For MgTe (wurtzite) I look for the biaxial strain in the (11-20) plane that brings the in-plane stress to −0.6 GPa, give or take 0.1 GPa, using SCAN in VASP. Runs are possible at -2, -1, +1 and +2 % only, so I have to work with those points.

Starting point: +2 %, giving 1.2 GPa.
The value so far is too high. Since more stretching needs more tensile stress, I moved to +1 %, which gives 0.6 GPa.
Taking the last two points as a straight line puts the target at roughly −1.0 %, so I go to −1 %, the nearest setting. It gives −0.6 GPa.
That is within the tolerance, so I stop here after three runs.